Using PBEsol in VASP, runs at several settings of the biaxial strain in the (0001) plane are made until the band gap of K3Nb3B2O12 (P31m) lies within 0.02 eV of 2.35 eV. Calculations are available only at 0, +0.8, +1.6 and +2.4 %.

A first calculation at +2.4 % gives 1.94 eV. The value from the first run, at the end of the range, is too low. The search therefore continues on the one remaining side with +1.6 %, which yields 2.04 eV.

The last step went in the right direction but not far enough, so the next run is at +0.8 %. It gives 2.21 eV. A straight line through the two latest runs meets the target at roughly +0.14 %. The next run is therefore at 0 %, the nearest available setting, giving 2.35 eV. This meets the target of 2.35 eV within the tolerance, and no further runs are needed.